**Choosing from crystals of space group P6/mmm on the basis of elastic constant C11**

This entry seeks a crystal with an elastic constant C11 of 260 GPa, within 10 GPa, among 8 crystals of space group P6/mmm. Each candidate is calculated in turn with MACE-MPA-0, using MACE.

The following table gives, for each candidate, the mean nearest-neighbour distance as found in earlier calculations.

```
candidate,mean nearest-neighbour distance (Å)
NbCo6Ge6,2.438
LaDyRu6B4,2.340
NbIr6Ge6,2.558
Cs2Zn3SN2,2.455
YSc3B8,2.050
NbRh6Ge6,2.530
MgCo6Sn6,2.659
Cs2Mg3SeN2,2.571
```

Earlier results for crystals of space group P6/mmm show that those with a larger mean nearest-neighbour distance mostly have a lower elastic constant C11. This guides the choice of candidate.

The first candidate is YSc3B8, with an elastic constant C11 of 461 GPa. The value lies above the target, so LaDyRu6B4, whose mean nearest-neighbour distance of 2.340 Å is larger, is calculated next, giving 264 GPa. That result is within the tolerance, and this crystal is therefore the one sought.